I want to know at which biaxial strain in the (001) plane the minimum direct gap of ZrHfO4 (P-4m2) reaches 6.03 eV, within 0.03 eV. I answer this with HSE06+D3(BJ) calculations in the unnamed plane-wave code. The crystal structures were relaxed beforehand with LDA, not with the method used here. The available runs cover 0, +0.8, +1.6 and +2.4 % and nothing in between.

The run at +1.6 % comes out at 5.77 eV. The result lies below the target. I do not yet know which way to go, so I try +2.4 %, which gives 5.57 eV. A straight line through the last two runs reaches the target at about +0.56 %. The nearest setting available is +0.8 %, which gives 5.96 eV. I go further in the same direction, to 0 %, and obtain 6.12 eV. I found no setting that works. 0 % and +0.8 % are neighbouring settings, and the target of 6.03 eV lies between their results, but neither result is within the tolerance. The closer one is +0.8 %, at 5.96 eV. A straight line between the two results reaches the target at about +0.45 %.